### A wanted density among crystals of space group P4/mmm

Task: among 9 crystals of space group P4/mmm, find one with a density of 6.21 g/cm³, within 0.10 g/cm³. I compute one candidate at a time, using MACE-MPA-0 in MACE 0.3.16. The table gives the known mean atomic mass of every candidate.

```
candidate  mean atomic mass (u)
MnNi6Sn                      66
LaLuN2                       85
LaTiAl2O6                    34
TiTa3O8                      60
Ba2TaOsO6                    74
Fe5Co3Pt2                    85
Ti2AlRu                      56
Sr2HfTiO6                    50
Zr2AuSbO6                    60
```

Previous results for crystals of space group P4/mmm link mean atomic mass and density. Those with a higher mean atomic mass mostly have a higher density, and I choose on that basis.

I start with TiTa3O8. Its density comes out at 9.64 g/cm³.

That is above the target. Next is LaTiAl2O6, with a lower mean atomic mass of 34 u. Result: 5.40 g/cm³.

Too low a result was obtained, and the next candidate, Sr2HfTiO6, was picked for its higher mean atomic mass of 50 u. Its result is 6.22 g/cm³.

This crystal fits, which ends the search.